Among 9 crystals that contain sulfur, one with a minimum direct gap of 0.292 eV, within 0.060 eV, is sought. The minimum direct gap is calculated for one candidate at a time at the PBEsol level with VASP.

Earlier calculations provide the formation energy of every candidate, and these values are collected below.

| candidate | formation energy (eV/atom) |
|---|---|
| ZnHgS2 (Cm) | -0.46 |
| Hg3PbS4 (R3m) | -0.19 |
| K5AgS3 (P-62m) | -0.82 |
| Zn6Se5S (P3m1) | -0.68 |
| MgZn3SeS3 (Cm) | -0.90 |
| AlAgS2 (R3m) | -0.72 |
| Zn3Hg2S5 (R3m) | -0.52 |
| AlCuTeS (I2_12_12_1) | -0.50 |
| Li2GeS3 (Cc) | -0.91 |

In previous results for crystals that contain sulfur, the formation energy and the minimum direct gap tend to move in opposite directions, so a higher formation energy is taken to indicate a smaller minimum direct gap when candidates are selected. The first candidate, AlAgS2, yields a minimum direct gap of 1.740 eV. As the result is too high, Hg3PbS4 is calculated next, its formation energy of -0.19 eV/atom being higher. It yields 0.267 eV. With this value, the target of 0.292 eV is reached, and this crystal was taken as the answer after two runs.